# Which of the crystals of space group P6_3/mmc has the wanted longitudinal speed of sound

Let's find which of 11 crystals of space group P6_3/mmc reaches a longitudinal speed of sound of 3.46 km/s, within 0.10 km/s. The longitudinal speed of sound of each candidate comes from PBEsol in VASP, one at a time.

Earlier calculations give us the mean nearest-neighbour distance for each candidate. They are collected here:

| candidate | mean nearest-neighbour distance (Å) |
|---|---|
| Ti3Ga | 2.7600 |
| LaZnPd2 | 2.7232 |
| BaLiSb | 3.0776 |
| Nb2RuC | 2.3086 |
| Na3Sb | 3.1044 |
| SrAl2P2 | 2.5581 |
| KHgSb | 3.1047 |
| ScAl3C3 | 2.0597 |
| BaLiP | 2.8390 |
| SrAl2Bi2 | 2.8251 |
| BaLiAs | 2.9082 |

Among crystals of space group P6_3/mmc, a larger mean nearest-neighbour distance has mostly gone with a lower longitudinal speed of sound in earlier results, so we can use the mean nearest-neighbour distance as a guide.

1. So we try LaZnPd2 first, and the longitudinal speed of sound is 3.97 km/s.
2. The value is above the target, so we move to SrAl2Bi2, with its larger mean nearest-neighbour distance of 2.8251 Å. It gives 3.48 km/s.

Since the result is within the tolerance of the target value, this is the crystal we wanted.